## Tuning the share of Gd replaced by Y to reach a chosen volume per atom for Gd3SbC (Pm-3m)

We wanted to find the share of Gd replaced by Y at which the volume per atom of Gd3SbC (Pm-3m) came to 23.7 Å³, within 0.1 Å³, and answered this with MACE-MPA-0 calculations in MACE. Only 0, 33.3, 66.7 and 100 % were open to calculation, so the answer had to be chosen from among these values.

At 100 %, the first calculation gave 23.3 Å³. With the first run at the end of the available range and its result too low, every remaining candidate lay on one side. We took 33.3 % next and obtained 24.0 Å³. From the last two runs, a linear estimate put the target at about 62 %. The nearest setting we could use was 66.7 %. It gave 23.7 Å³. With the result inside the tolerance around the target of 23.7 Å³, the search finished after three runs.